This memo tracks a search on Ba2NbRuO6 (P4/mmm). The biaxial strain in the (110) plane is varied until the mean nearest-neighbour distance is 2.1949 Å within 0.0007 Å. All runs use MACE-MPA-0 in MACE. The calculations cover 0, +0.8, +1.6 and +2.4 %. No other settings are available.

First run, at 0 %: 2.1909 Å. The value so far is too low. Since stretching a crystal usually moves its atoms apart, the next setting is +1.6 %. It gives 2.1999 Å. A straight line through the last two runs reaches the target at about +0.71 %. The nearest available setting is +0.8 %. It gives 2.1953 Å. This falls within the tolerance, and the search is done.

The table gives every run described above, in order of execution.

```
strain (%)  mean nearest-neighbour distance (Å)
0                                        2.1909
1.6                                      2.1999
0.8                                      2.1953
```